**Target density of ScNi5 (P6/mmm): scan over share of Ni replaced by Pt**

We searched for the share of Ni replaced by Pt that brought the density of ScNi5 (P6/mmm) to 7.030 g/cm³, within 0.400 g/cm³, using MACE-MPA-0 calculations in MACE 0.3.16. Runs were limited to 0, 20, 60, 80 and 100 %, and the answer was sought among these settings only.

We started at 60 %, which gave 13.056 g/cm³. Because the value was too high and one run could not tell the direction, the next run was placed at 100 %. It gave 15.780 g/cm³. The last step went the wrong way, so the next run was made on the other side, at 0 %. It gave 7.242 g/cm³. With this result inside the tolerance, the search was complete after three runs.